Target: maximum zone-centre phonon frequency without LO shift of 264 cm⁻¹, tolerance 20 cm⁻¹, among 14 crystals of space group P3m1. Maximum zone-centre phonon frequency without LO shift is computed per candidate, using r2SCAN in the unnamed code. Earlier calculations supply volume per atom for all candidates, listed below.

```json
[
  {"candidate": "Al2GaInSb4", "volume per atom (Å³)": 30.7},
  {"candidate": "Al2CuRh", "volume per atom (Å³)": 14.0},
  {"candidate": "Al5GaAs3P3", "volume per atom (Å³)": 21.7},
  {"candidate": "Al2InAs3", "volume per atom (Å³)": 24.6},
  {"candidate": "CdHgTeSe", "volume per atom (Å³)": 32.2},
  {"candidate": "GeSn2C", "volume per atom (Å³)": 22.0},
  {"candidate": "TiAl2Cu", "volume per atom (Å³)": 15.0},
  {"candidate": "YAlBN3", "volume per atom (Å³)": 11.3},
  {"candidate": "Cd3Te2S", "volume per atom (Å³)": 31.8},
  {"candidate": "Al3Ga2InN6", "volume per atom (Å³)": 11.5},
  {"candidate": "Al3CoAg", "volume per atom (Å³)": 15.2},
  {"candidate": "GaInSbP", "volume per atom (Å³)": 27.4},
  {"candidate": "GaB2Sb3", "volume per atom (Å³)": 21.4},
  {"candidate": "Al2SbP", "volume per atom (Å³)": 24.7}
]
```

Earlier results on crystals of space group P3m1 show a trend: where volume per atom is larger, maximum zone-centre phonon frequency without LO shift is mostly lower. Candidates are chosen with this in mind.

Starting point Al3CoAg, result 376 cm⁻¹.

The result is above target, so GaB2Sb3, with a larger volume per atom of 21.4 Å³, is next. It gives 580 cm⁻¹.

GaB2Sb3 moves away from the target despite its volume per atom. The rule of thumb is only rough. Result too high. Next candidate Al2GaInSb4, volume per atom 30.7 Å³, larger than before. Result 324 cm⁻¹.

This is too high, so a crystal with a larger volume per atom comes next: CdHgTeSe, whose volume per atom is 32.2 Å³. It gives 172 cm⁻¹.

The last two points, joined by a straight line, reach the target at volume per atom ≈ 31.3 Å³. Next Cd3Te2S (31.8 Å³): 262 cm⁻¹.

That matches the target of 264 cm⁻¹, so this crystal is the answer. Search closed after five runs.